The task is to set the biaxial strain in the (0001) plane so that the strain normal to the plane of Li3P (P6_3/mmc) is 0.13 %, give or take 0.02 %. We use PBEsol calculations in GPAW 26.7.0. The runs are limited to -2, -1, +1 and +2 %.

We start at +1 %. The result is -0.07 %. The value so far is too low. We know that a crystal that is stretched in a plane usually gets thinner across it. So the next run used -1 %. It gave 0.09 %.

The last change was in the right direction. It was not enough, so we go on to -2 %. This gives 0.19 %. The settings -2 % and -1 % are neighbours. The target of 0.13 % lies between their results. Neither result is within the tolerance. The closest one is -1 %, with 0.09 %. A straight line between the two results reaches the target at about -1.4 %.